Screening crystals that contain arsenic by band gap

The aim was to find which of 11 crystals that contain arsenic had a band gap of 1.304 eV, within 0.050 eV. The band gap was calculated for one candidate at a time with WC in PySCF. All structures were taken from prior relaxations with r2SCAN.

For all candidates, the mean atomic mass was known beforehand:

\begin{tabular}{lrr}
\hline
candidate & structure & mean atomic mass (u) \\
\hline
BAs & zinc blende & 42.87 \\
Ga3InAs4 & P-43m & 77.96 \\
K2As4S7 & C2/c & 46.33 \\
In6As5P & Pm & 91.21 \\
Al3InAs4 & P-43m & 61.93 \\
CdSnAs2 & I-42d & 95.24 \\
Al2InAsP2 & P3m1 & 50.94 \\
Al5InAs5P & Pm & 54.61 \\
Al2SbAs & R3m & 62.66 \\
KIn2AsC & P4mm & 71.13 \\
Ga3AsN2 & P3m1 & 52.02 \\
\hline
\end{tabular}

Earlier data on crystals that contain arsenic linked a higher mean atomic mass with a smaller band gap in most cases. This relation, limited to crystals that contain arsenic, directed the search. For K2As4S7, the first candidate, the result was 1.714 eV. Too high. A higher mean atomic mass was sought, and Al5InAs5P, at 54.61 u, gave 1.159 eV. The last two results, joined by a straight line, pointed to a mean atomic mass of about 52.45 u. Among the remaining crystals, Ga3AsN2 was closest at 52.02 u, giving 0.000 eV. Against expectation, Ga3AsN2 moved the result away from the target, showing that the mean atomic mass did not account for everything. The search continued. Since the value fell short of the target, Al2InAsP2 was chosen for its lower mean atomic mass of 50.94 u. Its result was 1.303 eV. The match was found here, after four runs.